## Determination of the biaxial strain in the (0001) plane that sets the minimum direct gap of Cd2TeSe (P3m1)

Target: a minimum direct gap of 0.974 eV for Cd2TeSe (P3m1), within 0.010 eV. Variable: biaxial strain in the (0001) plane. Method: HSE06 in VASP 6.6.1. All calculations start from structures relaxed earlier with PBE. Runs are possible only at the following settings: -3, -1.5, 0, +1.5 and +3 %.

The search starts at 0 %, which gives 1.037 eV. Since the value is too high and its dependence on the setting is not yet known, a second run is made at +3 %. It gives 1.060 eV. Wrong direction. The next setting, −3 %, lies on the opposite side and yields 0.933 eV. A straight line through the two latest results gives about −1.1 %. The nearest setting that can be used is −1.5 %. It gives 0.998 eV. The target of 0.974 eV lies between the results for −3 % and −1.5 %, two neighbouring settings, but neither result is within the tolerance. The search ends without a match. The closest result is 0.998 eV, from −1.5 %. A straight line between the two results reaches 0.974 eV at about −2.1 %.